**Matching the maximum zone-centre phonon frequency without LO shift to a target across crystals that contain germanium**

One of 12 crystals that contain germanium is wanted whose maximum zone-centre phonon frequency without LO shift is 220 cm⁻¹ within 30 cm⁻¹. The maximum zone-centre phonon frequency without LO shift comes from SevenNet-l3i5+D3(BJ) runs in SevenNet, one crystal per run. Earlier calculations give the following volumes per atom for the candidates.

| candidate | volume per atom (Å³) |
|---|---|
| NbRhGe (half-Heusler) | 17.447 |
| GePbBr6 (P312) | 33.746 |
| Zr6TiGeO16 (C2) | 11.222 |
| Ti2SiGeO8 (I-4m2) | 10.233 |
| MgGeO3 (C2/m) | 10.255 |
| K2Na2GeSe4 (Fddd) | 29.962 |
| GePbO4 (Cmmm) | 11.954 |
| BaGe2SnO7 (Imma) | 11.937 |
| MgZnGe2O6 (Pmc2_1) | 9.445 |
| Si2GePbO8 (C2) | 14.881 |
| Ge2SeS3 (P3m1) | 19.938 |
| ZrSi2GeO8 (Imm2) | 9.639 |

Earlier results for crystals that contain germanium show that those with a larger volume per atom mostly have a lower maximum zone-centre phonon frequency without LO shift. This guides the choice of candidates.

ZrSi2GeO8 comes first and gives 902 cm⁻¹. Since that is too high, K2Na2GeSe4, with a larger volume per atom of 29.962 Å³, is next. Result: 276 cm⁻¹. From the last two results, a linear estimate puts the target near a volume per atom of 31.780 Å³. The next candidate is therefore GePbBr6, with 33.746 Å³. It gives 217 cm⁻¹. GePbBr6 reaches 217 cm⁻¹, close enough to 220 cm⁻¹, and the search ends after three runs.